This memo tracks a search over 9 crystals of space group Pmm2. Target volume per atom: 10.060 Å³, within 0.600 Å³. Runs use r2SCAN+rVV10 in VASP, one crystal at a time. The mean atomic mass of each candidate is already known:

```
candidate   mean atomic mass (u)
YSc2AlN4                    32.7
GaIn3Sb3P                  101.3
NbW3Se8                    106.3
MgSn5O6                     59.5
NbW3S8                      75.1
Nb3AlPtMo3                  98.6
AlB3N4                      14.4
NbW3Te8                    138.8
CuRu3                       91.7
```

Earlier results on crystals of space group Pmm2 are used here. In that group, the volume per atom is mostly larger where the mean atomic mass is higher.

Run 1 is NbW3Se8. The volume per atom comes out at 21.061 Å³. Too high. We choose YSc2AlN4, with a lower mean atomic mass of 32.7 u. It gives 11.585 Å³. The last two results, on a straight line, point to a mean atomic mass of about 20.9 u. AlB3N4 (14.4 u) is nearest and gives 10.285 Å³. That matches the target of 10.060 Å³. This is the crystal sought.